For Ba2NbRuO6 (P4/mmm), I'm looking for the biaxial strain in the (001) plane that gives a density of 6.620 g/cm³ ± 0.020 g/cm³, using PBE in GPAW. The runs are limited to the following settings: 0, +1, +2 and +3 %.

The first calculation, at 0 %, gives 6.879 g/cm³.

Stretching a crystal usually lowers its density. Given that the value is too high, +2 % is the sensible next setting, and it gives 6.680 g/cm³.

A linear estimate gives about +2.6 %. The closest available setting is +3 %, with 6.581 g/cm³.

Neither +2 % nor +3 % gets within the tolerance, although the target of 6.620 g/cm³ lies between their results and the two settings are neighbours. Closest result: 6.581 g/cm³, from +3 %. By linear interpolation the target corresponds to about +2.6 %.